The question is at which thickness of a film with (11-20) faces the minimum direct gap of ZnCdSe2 (P3m1) reaches 1.70 eV, within 0.04 eV. I answered it with PBE calculations in GPAW 26.7.0. My runs are limited to 4.2, 6.3, 8.4 and 10.5 Å, with nothing in between.

My first run was at 6.3 Å, which gives 1.89 eV. The value is above the target, and with a single point I can't tell the direction, so I tried 4.2 Å next, which gives 2.36 eV. Wrong direction. Going to 8.4 Å, on the other side, gives 1.72 eV. That is within the tolerance, so I stopped there.

For reference, this is the full list of runs, in the order they were done.

| thickness (Å) | minimum direct gap (eV) |
|---|---|
| 6.3 | 1.89 |
| 4.2 | 2.36 |
| 8.4 | 1.72 |